Among 10 crystals that contain scandium, we looked for one with an elastic constant C33 of 150.67 GPa, within 6.00 GPa. The elastic constant C33 was calculated with PBEsol in the unnamed code, candidate by candidate. Earlier calculations gave the volume per atom of each candidate. The table lists them.

```
candidate          volume per atom (Å³)
YScInN3 (I4mm)                    12.77
Sc5AlN6 (P-3m1)                   10.67
Sc3AlCu2 (P4/mmm)                 17.34
Sc2Se3 (P-3m1)                    24.18
ScCdGe (P6_3mc)                   19.12
LaScSn (I4/mmm)                   28.40
Y3Sc2InP6 (P3m1)                  20.45
Sc2GeS (R-3m)                     18.65
NaScNCl (R3m)                     15.75
Sc3InO6 (R3)                      11.83
```

Earlier results for crystals that contain scandium showed a pattern. Those with a larger volume per atom mostly had a lower elastic constant C33. This guided the choice.

The search began with Sc2Se3, which gave 19.02 GPa. The value fell short, so we moved to a smaller volume per atom. Sc2GeS, at 18.65 Å³, gave 147.90 GPa. This crystal met the target of 150.67 GPa. The search ended.